Target: a volume per atom of 36.6 Å³ (within 0.3 Å³) for CsBr (CsCl type). The pressure is varied and each setting is calculated with r2SCAN in VASP. The entries for this crystal cover 0, 1, 2, 3 and 4 GPa and no other settings.

The first run, at 0 GPa, gives 40.5 Å³. The value so far is too high. Since pressure lowers the volume per atom, the next run uses 2 GPa, which gives 36.6 Å³. The result meets the target of 36.6 Å³ within the tolerance. The search is complete.